This search looks for the strain along [001] under uniaxial stress at which the volume per atom of Sb2S3 (Pnma) comes to 24.81 Å³, to within 0.03 Å³. HSE06+D3 calculations, run in VASP 6.6.1. The grid of settings is fixed at -1, 0, +1 and +2 %, so every run has to use one of these.

The first calculation, at 0 %, returns 24.63 Å³. As stretching a crystal usually gives it more volume, a value that is too low calls for a step toward +1 %. That run gives 24.75 Å³.

Right direction, not far enough. Next run at +2 %: 24.88 Å³. No setting meets the target. +1 % and +2 % are neighbours, and 24.81 Å³ lies between their results, but neither result is within tolerance. The closest is +1 % at 24.75 Å³. A straight line between the two results reaches 24.81 Å³ at about +1.5 %.